Finding a target transverse speed of sound among crystals of three elements

The task is to find, among 16 crystals of three elements, one with a transverse speed of sound of 2.33 km/s, within 0.10 km/s. Candidates are calculated one by one with PET-OMat-S in UPET.

From earlier calculations, the mean nearest-neighbour distance is known for every candidate. It is listed below.

\begin{tabular}{lr}
\hline
candidate & mean nearest-neighbour distance (Å) \\
\hline
InPdSn2 (P-3m1) & 2.79 \\
Sr2PH (P3m1) & 2.72 \\
CaMg2N2 (P-3m1) & 2.23 \\
In4As3P (I-42m) & 2.63 \\
Ta2Nb3N5 (C2/m) & 2.17 \\
Pd3Ru2Si10 (I4/mmm) & 2.46 \\
K6MnCl8 (Fm-3m) & 2.89 \\
Sc2FeSe4 (spinel) & 2.53 \\
Zr2CrB2 (P4/mbm) & 2.24 \\
Si6PbC (P1) & 2.18 \\
NbWSi4 (Amm2) & 2.60 \\
IrRu3Si4 (Pm) & 2.44 \\
GePbCl4 (R-3m) & 2.88 \\
Si14GeSn (Cm) & 2.38 \\
WMoB (P3m1) & 2.17 \\
Al5Co2Pt3 (C2/m) & 2.53 \\
\hline
\end{tabular}

In crystals of three elements, the transverse speed of sound is mostly lower where the mean nearest-neighbour distance is larger. Earlier results show this, and we use it to choose.

Start with CaMg2N2. Result: 5.01 km/s. The result is above the target. So the next pick is InPdSn2, with a larger mean nearest-neighbour distance of 2.79 Å. It gives 1.28 km/s. By a linear estimate the target lies at a mean nearest-neighbour distance near 2.63 Å. Among those left, In4As3P is closest (2.63 Å). Its result: 2.30 km/s. This is the crystal that was sought.